The question here is which biaxial strain in its plane brings the ionisation energy of HfS2 (single layer) to 6.779 eV, within 0.008 eV. We answer it with MS2 calculations in GPAW 26.7.0. Only 0, +0.75, +1.5 and +2.25 % are available as settings for the runs.

To begin with, a run at +0.75 % gives 6.722 eV. It is too low so far, but one run alone cannot tell us which way to move. A second run at 0 % gives 6.665 eV.

Drawing a straight line through the last two results puts the target near +1.50 %. We take +1.5 %, the closest setting on offer, and get 6.775 eV. That is within the tolerance, so the search ends here after three runs.